We want the minimum optical phonon frequency of TiO2 (rutile) to be 176.15 cm⁻¹, within 2.00 cm⁻¹, and vary the biaxial strain in the (001) plane to get there. The calculations use Buckingham in LAMMPS. Only the following settings can be run: 0, +0.75, +1.5 and +2.25 %.

At 0 % the result is 144.45 cm⁻¹. First run: extreme setting, value too low. Only the settings on one side remain, so +1.5 % comes next. Result: 165.94 cm⁻¹. Drawing a straight line through the last two points puts the target near +2.21 %. We run at +2.25 %, the closest setting, and get 174.82 cm⁻¹. With this, the target 176.15 cm⁻¹ is met within the tolerance. The search is complete.